We determine the biaxial strain in the (0001) plane for which the density of V2WMoTe8 (P3m1) equals 7.640 g/cm³ within 0.009 g/cm³, and we do so by running rev-vdW-DF2 calculations in VASP 6.6.1. The calculations are possible at -1, -0.5, 0, +0.5 and +1 % and at no other setting.

At 0 %, our first run yields 7.691 g/cm³.
The current value is too high, and stretching a crystal usually lowers its density. The next setting is therefore +0.5 %. It returns 7.643 g/cm³.
The result falls within the tolerance, so no further run is needed.